Using rigid-ion Morse as run in LAMMPS, calculations are performed for Ti3SiO8 (P2/m) at several values of the biaxial strain in the (001) plane until its mean nearest-neighbour distance lies within 0.001 Å of 1.878 Å. Only the settings -3.6, -2.4, -1.2 and 0 % are available for the runs.

As a starting point, a run at 0 % yields 1.894 Å. Stretching a crystal usually moves its atoms apart, as is known from physics. With the current value too high, this fixes the side on which the next setting lies, and -2.4 % was therefore run. Its result was 1.878 Å. With this result the target of 1.878 Å is met within the tolerance, and the search ends.